# Finding the biaxial strain in the (001) plane at which Nb2SbAsO10 (Pm) reaches a target density

For Nb2SbAsO10 (Pm), the question was which biaxial strain in the (001) plane would bring the density to 4.77 g/cm³, within 0.01 g/cm³. Runs with PBE in VASP were made to settle it. The available settings were 0, +1.2, +2.4 and +3.6 %, and no calculations were made between or beyond them.

The search started with a run at +3.6 %, which gave 4.51 g/cm³. The result so far was too low. Since stretching a crystal usually lowers its density, the next run used +2.4 %, which gave 4.59 g/cm³. According to a straight line through the two latest points, the target lay near -0.3 %. A run at 0 %, as close to this as possible, gave 4.77 g/cm³. This was within the tolerance of the target, and the search ended after three runs.